Search over strain along [001] under uniaxial stress for Sr2ZrTiO6 (Fm-3m). Target mean nearest-neighbour distance: 2.1207 Å ± 0.0010 Å. Method r2SCAN, program VASP 6.6.1. The available settings are -3, -2, -1 and 0 %, and no others can be run.

The starting run, at 0 %, yields 2.1464 Å.

As stretching a crystal usually moves its atoms apart, a value that is too high calls for a step toward -1 %. That run gives 2.1379 Å.

Drawing a line through the last two results gives about -3.0 %. At -3 % the result is 2.1213 Å.

Close enough to the target of 2.1207 Å. Search finished.